The aim was to find, among 10 crystals of space group Cmm2, a crystal whose band gap is 1.830 eV to within 0.070 eV. Each candidate was calculated separately using LDA in FLEUR MaX-R8.1. These values refer to structures relaxed beforehand with r2SCAN.

For guidance, the table gives the known mean atomic mass of every candidate.

\begin{tabular}{lr}
\hline
candidate & mean atomic mass (u) \\
\hline
AlGaIn2As2P2 & 67 \\
HfGeSn2O8 & 51 \\
TiGeSn2O8 & 40 \\
Zr2Ta5NbSi4 & 108 \\
NbMo & 94 \\
ZrGeSn2O8 & 44 \\
Zr2HfTa5Si4 & 115 \\
Zn3CdTe2S2 & 78 \\
Si2GeSnO8 & 31 \\
SiGeSn2O8 & 39 \\
\hline
\end{tabular}

Earlier results for crystals of space group Cmm2 show that those with a higher mean atomic mass mostly have a smaller band gap, and this is used to guide the choice of candidates. The calculation for Zr2HfTa5Si4, the first candidate, gives 0.000 eV. The value is too low. Moving to a lower mean atomic mass, the next candidate was ZrGeSn2O8, with 44 u, and it gave 1.806 eV. The result agrees with 1.830 eV, which identifies this crystal as the one sought.